### Searching indium-doped crystals for a chosen substitution energy

The task is to find which of 14 indium-doped crystals comes to a substitution energy of 0.5 eV, allowing 0.1 eV. The candidates are calculated with PBE in GPAW, one at a time. From previous calculations, the change in volume per atom is known for all of the candidates. These values are collected in the table.

```
candidate,crystal structure,defect,change in volume (%)
SiGe5,Cm,"In-doped, +1.5% biaxial strain in the (11-20) plane, cell of 24 atoms",1.2
Si3Ge2,R-3m,"In-doped, cell of 30 atoms",1.4
MgAg,CsCl type,"In-doped, cell of 32 atoms",0.5
Si2Ge3Sn,I-4m2,"In-doped, cell of 30 atoms",0.0
SiGe,P-6m2,"In-doped, cell of 36 atoms",1.6
Zn2Hg2SeS3,P3m1,"In-doped, cell of 48 atoms",1.6
Al2GaAs3,P3m1,"In-doped, cell of 48 atoms",0.9
CoNiRuGe6,P3m1,"In-doped, cell of 36 atoms",0.6
TiPtGe,half-Heusler,"In-doped, cell of 24 atoms",1.7
Si4Ge3C,P-43m,"In-doped, cell of 32 atoms",1.9
ScCuSi,P-62m,"In-doped, cell of 27 atoms",2.3
V2AlC,P6_3/mmc,"In-doped, cell of 32 atoms",1.6
HfPtSi,Pnma,"In-doped, cell of 24 atoms",2.6
BeSnAs2,R3m,"In-doped, cell of 28 atoms",-0.1
```

Among indium-doped crystals, a larger change in volume per atom has mostly been found together with a higher substitution energy in earlier results, so this helped decide which candidate to try next.

The first calculation is for In-doped Al2GaAs3 and gives 0.3 eV.

The value is too low. The next choice is therefore In-doped SiGe5, which has a larger change in volume per atom of 1.2 %, and its result is 0.5 eV.

With this value inside the tolerance, this crystal is the one that was looked for.